Among 13 crystals of four elements, one is sought whose volume per atom equals 10.62 Å³ to within 0.80 Å³. Candidates are calculated one by one with PET-OMat-S in UPET. Listed below is the mean atomic mass, already available, for each candidate.

| candidate | structure | mean atomic mass (u) |
|---|---|---|
| TiVCrN3 | P3m1 | 32.14 |
| Ba4NbSbS8 | C2/m | 72.89 |
| TiNb2CoCu6 | P4mm | 67.39 |
| CrAlFeSb | P2_1 | 64.15 |
| Ti2TaAl2W3 | C2 | 110.27 |
| NbCr2MoN4 | P3m1 | 43.61 |
| ZrTiNbN3 | P3m1 | 45.67 |
| MnFeNi9Pd | Amm2 | 62.12 |
| Zr2VMn4W | R-3m | 79.62 |
| Mn9Cu3C2N | P-3m1 | 48.21 |
| CuRuTeSe | R3m | 92.80 |
| Al5Ni2Cu2Rh | Cm | 48.23 |
| Cs2LiLaCl6 | Fm-3m | 62.44 |

Earlier results for crystals of four elements show that those with a higher mean atomic mass mostly have a larger volume per atom. This guides the choice. The first candidate is Zr2VMn4W. Its volume per atom comes out as 14.28 Å³. Since the value is too high, the search moves to a lower mean atomic mass. TiNb2CoCu6, with 67.39 u, gives 13.53 Å³. This is too high, so a crystal with a lower mean atomic mass is next: MnFeNi9Pd, with 62.12 u. It gives 11.43 Å³. The value lies above the target. Next comes Mn9Cu3C2N, which has a lower mean atomic mass, namely 48.21 u, and gives 11.31 Å³. This crystal fulfils the condition. The search ends after four runs.